Using PET-OMAD-S in UPET, we calculate the maximum zone-centre phonon frequency without LO shift of 10 crystals that contain silicon one after another until one reaches 368.25 cm⁻¹ within 20.00 cm⁻¹. The table collects the mean atomic mass of the candidates, which we know before starting.

| candidate | structure | mean atomic mass (u) |
|---|---|---|
| Si5Sn3 | Pm | 62 |
| ZrSiSe | P4/nmm | 66 |
| NbMo3SiC3 | Immm | 56 |
| LiSiGe | R3m | 36 |
| TiNbSiGe | Pmmm | 60 |
| HfSi5N8 | F-43m | 31 |
| SiGe2Sn | P-4m2 | 73 |
| TiSiN | I-4m2 | 30 |
| Si4GeC | P3m1 | 33 |
| Zr5SiN8 | F-43m | 43 |

For crystals that contain silicon, earlier results link a higher mean atomic mass to a lower maximum zone-centre phonon frequency without LO shift in most cases, which directs the search.

The search begins with NbMo3SiC3, which yields 674.62 cm⁻¹. This is too high, so we turn to a crystal with a higher mean atomic mass: SiGe2Sn, with 73 u, gives 357.13 cm⁻¹. This crystal meets the requirement, and no further candidates need checking.